To find out which pressure gives ScAgSe2 (P-3m1) a volume per atom of 20.309 Å³, within 0.040 Å³, we carry out a series of PBEsol calculations in VASP 6.6.1. Calculations are available only at the following settings: 0, 1, 2 and 3 GPa.

We begin at 1 GPa and obtain 20.541 Å³. With the result too high, we can rely on a simple physical fact: pressure lowers the volume per atom. The setting that this suggests next is 2 GPa, and it gives 20.295 Å³.

With that, the target is met within the tolerance, and the search ends. Interpolated between the runs, the setting for exactly 20.309 Å³ is about 1.94 GPa.